Substitution energy across antimony-doped crystals: looking for a match to the target

We looked for a crystal among 11 antimony-doped crystals whose substitution energy is 1.525 eV, within 0.200 eV, calculating one candidate at a time using r2SCAN in the unnamed plane-wave code.

Earlier calculations give the following values of change in volume per atom for the candidates.

```
candidate   crystal structure                      defect  change in volume (%)
Al2SiGeO7                  Cm  Sb-doped, cell of 44 atoms                  1.54
Ti2Sn                P6_3/mmc  Sb-doped, cell of 36 atoms                 -0.04
ZnSiN2                 Pna2_1  Sb-doped, cell of 32 atoms                  4.06
ZrTi2Pb3O9               Cmm2  Sb-doped, cell of 30 atoms                  2.95
MoP                   WC type  Sb-doped, cell of 36 atoms                  2.74
GaCuHg2Se4              I-42m  Sb-doped, cell of 32 atoms                  1.94
Ta2NbN3                 P-62c  Sb-doped, cell of 36 atoms                  2.35
Sn2PbSe2S                P3m1  Sb-doped, cell of 24 atoms                  0.51
Sc2S3                    Fddd  Sb-doped, cell of 40 atoms                  1.26
Pb6Te2Se3S               P3m1  Sb-doped, cell of 36 atoms                 -0.13
Ti3PbO7                P2_1/m  Sb-doped, cell of 44 atoms                 -0.81
```

The choice is guided by earlier results for antimony-doped crystals. In these, crystals with a larger change in volume per atom mostly also have a higher substitution energy.

First in line is Sb-doped MoP. Its substitution energy is 5.544 eV. The result lies above the target. We therefore moved to a smaller change in volume per atom and tried Sb-doped Sn2PbSe2S (0.51 %), which gives 1.569 eV. That matches the target of 1.525 eV, and the search ends with this crystal.